This section describes a search among 10 crystals of space group P-3m1 for a band gap of 3.172 eV, within a tolerance of 0.050 eV. Each candidate was calculated in turn with LDA as implemented in GPAW 26.7.0. The table below gives the formation energy for each candidate, as obtained in earlier calculations.

| candidate | formation energy (eV/atom) |
|---|---|
| Al3Ni2Rh | -0.7859 |
| Y2InN3 | -1.4031 |
| Lu2Ge2O5 | -2.3880 |
| BaCd2P2 | -0.6209 |
| TaMoC2 | -0.1306 |
| Co2NiSi6 | -0.5904 |
| LaLu2YO6 | -3.7959 |
| NbWS4 | -1.1332 |
| MgPb2Se3 | -0.7419 |
| Zr2TiC3 | -0.8958 |

For crystals of space group P-3m1, earlier results indicate that the band gap is mostly smaller where the formation energy is higher. The choice of candidates follows this trend.

Starting with Lu2Ge2O5, we obtain a band gap of 0.481 eV. The value lies below the target. A crystal with a lower formation energy is therefore next: LaLu2YO6, whose formation energy is -3.7959 eV/atom. It gives 3.144 eV. This crystal satisfies the target of 3.172 eV, which ends the search.